The task is to find the pressure at which Al3GaAu2 (Pmmm) has a density of 8.745 g/cm³. A deviation of 0.030 g/cm³ is allowed. Each run is a calculation with PET-OMAD-S, done in UPET 0.3.1. The allowed settings are 0, 3, 6 and 9 GPa. We cannot run a calculation at any other setting.

Start with 0 GPa. The calculation returns 8.063 g/cm³. The value so far is too low. We know that pressure raises the density. So the next setting is 6 GPa, on the side this points to. It gives 8.540 g/cm³.

Draw a straight line through the last two results. It meets the target near 8.6 GPa. We run at 9 GPa, the closest setting. The result is 8.748 g/cm³. This is within the tolerance, so the search ends.